I looked for a crystal with a density of states near the Fermi level of 0.460 states/eV per atom, within 0.010 states/eV per atom, among 8 crystals that contain nitrogen, working through them one at a time with LDA in GPAW. Before these calculations, the structures were relaxed with r2SCAN+D3(BJ). The mean atomic mass was known beforehand for all candidates, and I have listed it in the table below.

| candidate | structure | mean atomic mass (u) |
|---|---|---|
| AlB2PN2 | P3m1 | 18 |
| W2N3 | P6_3/mmc | 82 |
| NbBrN | Pmn2_1 | 62 |
| VS6N2 | R3 | 30 |
| InB2SbN2 | P3m1 | 48 |
| InB2PN2 | P3m1 | 33 |
| GaB2PN2 | P3m1 | 25 |
| ZnSiN2 | P-6m2 | 30 |

Since earlier results for crystals that contain nitrogen show that a higher mean atomic mass mostly comes with a higher density of states near the Fermi level, I let this guide the choice. The search began with AlB2PN2, at 0.125 states/eV per atom. That is too low, so next I took a crystal with a higher mean atomic mass: NbBrN, whose mean atomic mass is 62 u. It gave 0.461 states/eV per atom. That makes this crystal the one being looked for, and the search stops here.